Target: a formation energy of −0.1905 eV/atom, within 0.0300 eV/atom. Candidates: 11 crystals that contain tungsten. Method: PBE+D3(BJ) in VASP, one candidate per run.

The table lists the volume per atom for each candidate, taken from earlier calculations.

```
candidate	volume per atom (Å³)
NbVW2S8 (P3m1)	17.5
NbWMoS6 (Cm)	17.5
W3MoTe6S2 (Pm)	23.0
WMoTe4 (C2/m)	24.2
NbW2MoSe8 (P-6m2)	20.1
W2Sn2Se7S (Pm)	25.0
W2SeS3 (P-3m1)	18.0
HfWSe2S2 (P3m1)	20.5
NbW3Se4S4 (P3m1)	18.9
WMo2Se3S3 (Cm)	18.6
VWS4 (P-3m1)	16.9
```

For crystals that contain tungsten, earlier results show volume per atom and formation energy mostly rising together. A larger volume per atom therefore points to a higher formation energy.

For NbW2MoSe8, the first candidate, the formation energy comes out as −0.6512 eV/atom.

A larger volume per atom should raise the result, so WMoTe4 (24.2 Å³) follows and gives −0.1696 eV/atom.

That matches the target of −0.1905 eV/atom, so this is the crystal sought. The search ends after two runs.